Tuning the mean nearest-neighbour distance of ZrTiNbN3 (Imm2) by varying the biaxial strain in the (001) plane

The task is to find the biaxial strain in the (001) plane at which ZrTiNbN3 (Imm2) has a mean nearest-neighbour distance of 2.2036 Å, within 0.0009 Å. For this, calculations are made with RPBE in SIESTA 5.4.2. Calculations can be run only at the following settings: -0.8, 0, +0.8 and +1.6 %.

The search is started at 0 %, where 2.1962 Å is obtained. So far the result is too low. It is known that stretching a crystal usually moves its atoms apart. Accordingly, +1.6 % is tried next, and 2.2062 Å is obtained. The results at 0 % and +1.6 % lie on either side of the target. The next run is therefore made at +0.8 %, which lies between them, and 2.2018 Å is obtained. For the target of 2.2036 Å, the two neighbouring settings +0.8 % and +1.6 % bracket the value, but each misses it by more than the tolerance. The closest result is therefore taken: 2.2018 Å, obtained with +0.8 %. A linear estimate places the target at about +1.13 %.